## Screening crystals of 5 elements for a chosen shear modulus

Among 17 crystals of 5 elements, I searched for one with a shear modulus within 3.00 GPa of 21.46 GPa, calculating the candidates one at a time with MACE-MPA-0+D3(BJ) in MACE. I start from the mean nearest-neighbour distances obtained in earlier calculations, which the table below gives for each candidate.

| candidate | mean nearest-neighbour distance (Å) |
|---|---|
| Ga2In2Te2SeS (Cm) | 2.555 |
| LiScNbAlO6 (Pm) | 1.894 |
| Bi2Sb2Te4SeS (Cm) | 2.956 |
| Ba6Na2TaBiO12 (R-3) | 2.272 |
| MgTiCdSnO6 (R3) | 2.012 |
| LuAl2CNO (R-3m) | 1.979 |
| Zn2Al2GaInO8 (Cm) | 1.931 |
| LaScAlBiO6 (R3) | 2.036 |
| Zn3AlGa2Tl3O12 (Cm) | 1.984 |
| Al2GaIn5Sb2P6 (Pm) | 2.495 |
| Al5Ga2InTe3Se5 (Pm) | 2.506 |
| AlIn2Si3C3N3 (P31m) | 1.879 |
| CaLiSnHO4 (P2_1) | 1.714 |
| KLaHfSnO6 (P4mm) | 2.194 |
| YAl2Ga2InN6 (P1) | 1.949 |
| Al4Ga2Sb3AsP2 (P1) | 2.431 |
| Mg2Cd6Te3Se4S (Cm) | 2.621 |

I relied on a trend seen in earlier results for crystals of 5 elements: where the mean nearest-neighbour distance is larger, the shear modulus mostly falls.

A first run for LaScAlBiO6 gives 78.83 GPa.

That is too high, so I turned next to a crystal with a larger mean nearest-neighbour distance: Mg2Cd6Te3Se4S, whose mean nearest-neighbour distance is 2.621 Å. It gives 12.67 GPa.

The linear estimate from the last two results is a mean nearest-neighbour distance of about 2.543 Å. Among the remaining crystals, Ga2In2Te2SeS with 2.555 Å is nearest, and its result is 14.37 GPa.

That is too low, so I turned next to a crystal with a smaller mean nearest-neighbour distance: Al2GaIn5Sb2P6, whose mean nearest-neighbour distance is 2.495 Å. It gives 21.97 GPa.

This crystal is the one I was looking for.